Using PBE in Quantum ESPRESSO 7.5, we look for the biaxial strain in the (0001) plane at which the density of In8P3N5 (P3m1) equals 6.018 g/cm³ to within 0.020 g/cm³. For this question the available settings are -3, -1.5, 0, +1.5 and +3 %. Intermediate values cannot be run.

The search begins at 0 %, with a result of 5.773 g/cm³. The result so far is too low, and stretching a crystal usually lowers its density. On that basis the search continues with -3 %, which returns 6.007 g/cm³. At -3 % we obtain 6.007 g/cm³, close enough to 6.018 g/cm³. That ends the search after two runs.